Search over strain along [110] under uniaxial stress for a target transverse strain of WSi2 (I4/mmm)

At which strain along [110] under uniaxial stress does the transverse strain of WSi2 (I4/mmm) reach 0.31 %, within 0.03 %? This is determined by calculations with PBEsol in VASP 6.6.1. Calculations can be carried out at -2, -1, +1 and +2 % and at no other settings.

Starting at +1 %, a value of -0.13 % is found. The value so far is too low. Since a crystal that is stretched in one direction usually shrinks across it, the next setting was taken on the side this indicates: -2 %, which gave 0.29 %. The result lies within the tolerance of the target, so the search was ended after two runs.